For SiGe3 (R3m), the question is what thickness of a hydrogen-capped film with (11-20) faces gives an ionisation energy of 4.711 eV, within 0.020 eV. Runs at different settings were calculated in GPAW with HSE06@PBE. Before these calculations, the crystal structures were relaxed with PBE, which is another method. It should be kept in mind that runs are possible only at 6, 8, 10 and 12 Å.

Starting at 8 Å, the calculated value is 4.854 eV. This is higher than the target. To see which direction helps, a second run is made at 10 Å, with a result of 4.766 eV. Since the last step was in the right direction but too small, the next run is made at 12 Å. The value there is 4.716 eV. Since this lies within the tolerance, no further runs are needed.